**Finding the share of In replaced by Ga at which In2SbAs (P-4m2) reaches a set lattice parameter a**

Goal: a lattice parameter a of 4.53 Å for In2SbAs (P-4m2), within 0.01 Å, by adjusting the share of In replaced by Ga. All runs use PBE in the unnamed plane-wave code. The workflow only runs at a fixed set of settings, so I can choose among 0, 25, 50, 75 and 100 % and no other values.

At 75 %, the first calculation yields 4.31 Å. The value is below the target. With a single run I cannot tell which direction raises it, so I try 50 % next and get 4.37 Å. The change helped but not enough. Going on to 0 %, I get 4.53 Å. The value is within the tolerance, which completes the search in three runs.